## Selection from crystals of two elements by elastic constant C33

Among 8 crystals of two elements, the aim is an elastic constant C33 of 120.9 GPa (tolerance 2.0 GPa). Candidates are calculated one by one using GFN1-xTB in tblite 0.8.0.

Previous calculations provide the following values of mean nearest-neighbour distance for the candidates:

```
candidate      mean nearest-neighbour distance (Å)
Si2Ge (P-3m1)                                 2.44
GeSn9 (R3m)                                   2.75
Ge7Sn (P3m1)                                  2.51
Si7Sn (P-4m2)                                 2.44
Si9Sn (I-4m2)                                 2.43
Si5Ge7 (P3)                                   2.46
GeC3 (P-4m2)                                  1.72
Si3Sn7 (R3m)                                  2.63
```

Prior data on crystals of two elements link a larger mean nearest-neighbour distance with a lower elastic constant C33 in most cases. This relation directs the search.

Starting with Si9Sn, we obtain an elastic constant C33 of 124.3 GPa. Too high: the next candidate needs a larger mean nearest-neighbour distance. Si2Ge, at 2.44 Å, yields 148.6 GPa. Si2Ge departs from the rule of thumb, as its result lies further from the target. Factors beyond mean nearest-neighbour distance play a role. To lower the result, the search moves to a larger mean nearest-neighbour distance with Ge7Sn (2.51 Å), which gives 120.9 GPa. This is the crystal sought, and the search ends after three runs.